### Matching a desired net spin moment per atom within a set of films with (010) faces that contain nickel

We wish to identify which of 10 films with (010) faces that contain nickel comes within 0.08 μB of a net spin moment per atom of 1.91 μB. Each candidate is calculated separately in GPAW with PBE.

The table below lists the density of states near the Fermi level of each candidate, as known from earlier calculations.

| candidate | crystal structure | film | DOS within 0.2 eV of the Fermi level (states/eV per atom) |
|---|---|---|---|
| La2Ni2SiC3(010) | – | 9 Å, Si at the surface | 0.585 |
| Fe3Co2Ni(010) | Cmmm | 5.8 Å | 1.071 |
| Al3CoNi2(010) | Cmmm | 18.4 Å | 0.571 |
| TiNi4Si2Ge(010) | – | 12 Å, Ti at the surface | 0.656 |
| FeNi(010) | P4/mmm | 3.6 Å | 1.342 |
| MnNiP(010) | Pnma | 5.2 Å | 0.693 |
| CoNiB(010) | Ima2 | 5.0 Å | 1.069 |
| FeNiB2(010) | Amm2 | 8.7 Å | 0.530 |
| TaNi2Pd2Si2Ge(010) | – | 12 Å, Ta at the surface | 0.587 |
| Fe3CoNi2(010) | C2/m | 5.4 Å | 1.116 |

Earlier results for films with (010) faces that contain nickel show that those with a higher density of states near the Fermi level mostly have a larger net spin moment per atom. We use this trend to guide our choice.

1. A first calculation is made for La2Ni2SiC3(010). The result is 0.07 μB.
2. This is too low, so we next choose a crystal with a higher density of states near the Fermi level: Fe3CoNi2(010), whose density of states near the Fermi level is 1.116 states/eV per atom. It gives 1.94 μB.

Its value matches the target of 1.91 μB within the tolerance, so this crystal is the one we sought.